Among 11 crystals that contain sulfur, one is sought whose formation energy equals −1.020 eV/atom to within 0.050 eV/atom. Candidates are calculated in turn with PET-OMat-S+D3(BJ), using UPET.

As a guide, the table below gives the mean atomic mass, which is known for every candidate:

| candidate | structure | mean atomic mass (u) |
|---|---|---|
| WMoTe2S2 | Cm | 99.9 |
| ZnCd5SeS5 | Cm | 72.2 |
| GeSnSe2S2 | Pm | 68.9 |
| Bi6Te3Se2S4 | Cm | 128.2 |
| Sb4Te3S3 | Cm | 96.6 |
| MoSeS | P-3m1 | 69.0 |
| LiScS2 | R-3m | 29.0 |
| In4SeS3 | P3m1 | 79.3 |
| Al5AuS8 | F-43m | 42.0 |
| WMoS4 | Pmma | 68.0 |
| Hf2SeS3 | P3m1 | 88.7 |

The choice follows a trend seen in earlier results for crystals that contain sulfur, in which a higher mean atomic mass mostly goes with a higher formation energy.

The first calculation concerns ZnCd5SeS5, and the result is −0.680 eV/atom.

The value lies above the target. The search therefore turns to Al5AuS8, whose mean atomic mass of 42.0 u is lower, and obtains −1.042 eV/atom.

This crystal therefore meets the requirement, and the search ends.